# Identifying a crystal with a given minimum direct gap among crystals of space group Imm2

Among 9 crystals of space group Imm2, we look for a minimum direct gap of 1.07 eV, allowing a tolerance of 0.04 eV. The minimum direct gap is computed with rev-vdW-DF2 in VASP 6.6.1, one candidate at a time.

For each candidate, the mean nearest-neighbour distance from earlier calculations is given in the table below.

```
candidate  mean nearest-neighbour distance (Å)
AlB3AsN3                                1.5644
Ge4SeS3                                 2.4225
AlB3SbN3                                1.5946
GaB3N4                                  1.5077
AlB3PN3                                 1.5515
Ga2SeS                                  2.3870
AlGa2N3                                 1.9159
Mo2Se3S                                 2.4946
GaB7N8                                  1.4832
```

In crystals of space group Imm2, as earlier results show, those with a larger mean nearest-neighbour distance mostly have a smaller minimum direct gap. The search is directed accordingly.

A first calculation for AlB3SbN3 yields 1.75 eV. Because this is too high, the search moves to AlGa2N3, a crystal with a larger mean nearest-neighbour distance of 1.9159 Å. Its result is 2.39 eV. With AlGa2N3, the value moves away from the target rather than toward it, showing that the mean nearest-neighbour distance is not the only factor. The search goes on. Since the result is too high, the next candidate should have a larger mean nearest-neighbour distance. We choose Mo2Se3S, with 2.4946 Å, and obtain 1.07 eV. This crystal matches the target of 1.07 eV within the tolerance and is the one that was looked for.